### Finding the pressure that sets the lattice parameter a of SiPbP2 (R3m)

Goal: find the pressure that gives SiPbP2 (R3m) a lattice parameter a of 3.750 Å, to within 0.006 Å. Each run is a rev-vdW-DF2 calculation in VASP. The search is limited to 0, 1, 2 and 3 GPa. Runs at other settings are not possible.

At 0 GPa, the first run gives 3.761 Å. Because pressure usually shortens the lattice parameters, a result that is too high calls for a move toward 1 GPa. That run gives 3.732 Å. We found no setting within the tolerance. The target of 3.750 Å lies between the values for 0 GPa and 1 GPa. Of these, 0 GPa is closer, at 3.761 Å. Interpolating between the two gives roughly 0.4 GPa.